Among 13 crystals of space group C2 that contain tin, one with a band gap of 0.36 eV (tolerance 0.09 eV) is sought. The band gap is calculated candidate by candidate using PBEsol in GPAW 26.7.0. Each candidate's mean nearest-neighbour distance is already known from earlier work and is given in the table below.

| candidate | mean nearest-neighbour distance (Å) |
|---|---|
| GeSnSe2S2 | 2.312 |
| ZnGe2SnO7 | 1.816 |
| Mg2Ag4GeSnSe8 | 2.517 |
| SiSnSe4 | 2.354 |
| SiGe4Sn | 2.478 |
| Sn2Pb4TeSeS4 | 2.911 |
| In2AgAuSn6 | 2.846 |
| TiSnO4 | 1.860 |
| Zn2SnPbSb2As2 | 2.558 |
| SiSnS4 | 2.204 |
| CdAu10Sn | 2.858 |
| SiGeSn2O8 | 1.750 |
| Cu3Au2Sn | 2.640 |

In earlier results for crystals of space group C2 that contain tin, those with a larger mean nearest-neighbour distance have mostly had a smaller band gap. This trend, which holds for crystals of space group C2 that contain tin, is used to guide the choice. First, SiSnSe4 is calculated: 0.95 eV. The result exceeds the target, so a crystal with a larger mean nearest-neighbour distance is needed. Zn2SnPbSb2As2, with 2.558 Å, gives 0.00 eV. On a linear estimate, the target corresponds to a mean nearest-neighbour distance near 2.481 Å. Among the remaining crystals SiGe4Sn is closest, at 2.478 Å, and its result is 0.30 eV. With this result the crystal sought has been found, and the search ends.